## Tuning the density of ZnCu2SiTe4 (I-42m) by biaxial strain in the (001) plane

For ZnCu2SiTe4 (I-42m), the biaxial strain in the (001) plane is sought at which the density equals 5.761 g/cm³ within 0.007 g/cm³. All runs use PBEsol in GPAW 26.7.0. Of all possible settings, only 0, +0.8, +1.6 and +2.4 % are covered by calculations.

The search begins at 0 %, with a result of 5.845 g/cm³. At this point the value is too high. From physics, stretching a crystal usually lowers its density, so +1.6 % comes next, with a result of 5.773 g/cm³.

A further step in the same direction, to +2.4 %, returns 5.740 g/cm³. Between +1.6 % and +2.4 %, which are neighbours among the available settings, the result passes through 5.761 g/cm³, yet neither run lands within the tolerance. The search ends with +1.6 % as the closest, at 5.773 g/cm³. Interpolating linearly gives about +1.89 %.

For reference, the runs appear here in the order in which they were made.

| strain (%) | density (g/cm³) |
|---|---|
| 0 | 5.845 |
| 1.6 | 5.773 |
| 2.4 | 5.740 |